We look for the pressure that gives Si3Ge (P3m1) a minimum direct gap of 1.181 eV, within 0.007 eV. Each run is a GLLB-SC calculation in GPAW 26.7.0. Structure relaxation was a separate step. It used another method, PBEsol. Only the settings 0, 2, 4 and 8 GPa can be used for the runs.

At 0 GPa, the first run gives 1.138 eV. Our first run took an end setting. The value came out too low. So we can only move in one direction. We try 4 GPa and get 1.217 eV. From the last two runs, a straight line points to about 2.2 GPa. We use 2 GPa, the nearest available setting. The result is 1.180 eV. This lies within the tolerance. The search took three runs.